# Exercise: the thickness of a film with (11-20) faces that gives ZrTaCN (R3m) a chosen density of states near the Fermi level

The density of states near the Fermi level of ZrTaCN (R3m) is to reach 0.478 states/eV per atom, within 0.009 states/eV per atom, by a suitable choice of thickness of a film with (11-20) faces. Calculations with PBE in VASP 6.6.1 find it. The search is restricted to 4.8, 6.4, 8 and 9.6 Å, since no other settings can be run.

A first run at 6.4 Å yields 0.434 states/eV per atom.

The value is below the target, but one point gives no direction. A second run at 8 Å gives 0.394 states/eV per atom.

That went the wrong way, so the next setting is 4.8 Å, across from the earlier runs. It yields 0.481 states/eV per atom.

The result meets the target 0.478 states/eV per atom within the tolerance, so no further run is needed.